The question addressed is which biaxial strain in the (0001) plane brings the mean nearest-neighbour distance of LiNbO3 (R-3c) to 1.90 Å, within 0.01 Å. Answers are obtained from PBEsol calculations carried out in VASP. Calculations are available only at the following settings: -4.5, -3, -1.5 and 0 %.

The search begins at 0 %, where the result is 1.97 Å.
The result up to this point is too high. Given that stretching a crystal usually moves its atoms apart, the setting -1.5 % is examined next. It gives 1.93 Å.
A linear estimate from the two latest runs gives approximately -2.6 %. The nearest available setting is -3 %, where the result is 1.89 Å.
This is within the tolerance around the target, and no further runs are needed. The search required three runs in total.